## Which of the crystals of space group Cm reaches a chosen volume per atom

Using SevenNet-l3i5 in SevenNet 0.13.0, we calculate the volume per atom of 14 crystals of space group Cm one after the other until one reaches 8.80 Å³ within 0.70 Å³.

Before any calculation, we have the mean atomic mass of every candidate, as follows.

```
candidate     mean atomic mass (u)
SiGeN2O                      28.95
AlIn2As2P                    72.91
Al3SbAsP                     51.43
Na4SiGeSO5                   25.39
MgZn5O6                      37.27
AlGa2InSb3As                 90.18
ZrSiSn2O8                    40.39
YScIn2N4                     52.44
Cd3HgTe2S2                  107.14
SiGe3Sn2                     80.57
AlBN2                        16.45
MgZn4SnO6                    41.71
Al3Ga2InAs6                  65.40
Hf2SiGe3N8                   51.07
```

Earlier calculations on crystals of space group Cm reveal a trend: the crystals with a higher mean atomic mass mostly show a larger volume per atom as well. The search follows this trend. The first candidate is Hf2SiGe3N8, and its volume per atom comes out as 11.18 Å³. Too high a value calls for a lower mean atomic mass. With 41.71 u, MgZn4SnO6 fits, and its calculation yields 13.35 Å³. Here MgZn4SnO6 departs from the expected trend and moves away from the target, so more than the mean atomic mass matters. The search continues. Since the result exceeds the target, the next candidate has a lower mean atomic mass. We take Na4SiGeSO5 (25.39 u) and find 15.76 Å³. Contrary to the rule of thumb, Na4SiGeSO5 takes us further from the target. The mean atomic mass alone does not decide the outcome, and the search goes on. We are above the target and move to AlBN2, whose mean atomic mass of 16.45 u is lower. This gives 9.18 Å³. With this crystal the search reaches its goal. It takes four runs in all.